Suppose we need a crystal with an effective hole mass of 0.660 mₑ, within 0.100 mₑ, and we have 12 crystals that contain carbon to choose from. The effective hole mass is calculated with r2SCAN in the unnamed plane-wave code, one candidate at a time. For each candidate we also know the band gap from previous calculations. These values are collected in the following table.

| candidate | band gap (eV) |
|---|---|
| SnH5CI3N2 (Amm2) | 0.997 |
| MgBeC (half-Heusler) | 1.284 |
| CsCN (Amm2) | 4.705 |
| LiCSN (R3m) | 4.770 |
| Si7GeC8 (R3m) | 1.719 |
| GeC7 (P-43m) | 2.645 |
| Ge2CO6 (C2) | 4.550 |
| Si4SnC5 (R3m) | 1.421 |
| HfSi4C5 (P3m1) | 1.355 |
| Si14Ge4SnC (P1) | 0.530 |
| CuAg2C3S3N3 (Cm) | 2.378 |
| Si2GeCO8 (C2) | 5.528 |

For crystals that contain carbon, earlier results suggest that a larger band gap usually goes together with a larger effective hole mass. This gives us a useful hint about which candidate to try next.

We begin with MgBeC, whose effective hole mass comes out as 0.406 mₑ. This is too low, so we next try a crystal with a larger band gap: Si7GeC8, whose band gap is 1.719 eV. It gives 0.594 mₑ. So this is the crystal we were looking for, with a result close enough to 0.660 mₑ. The search took two runs.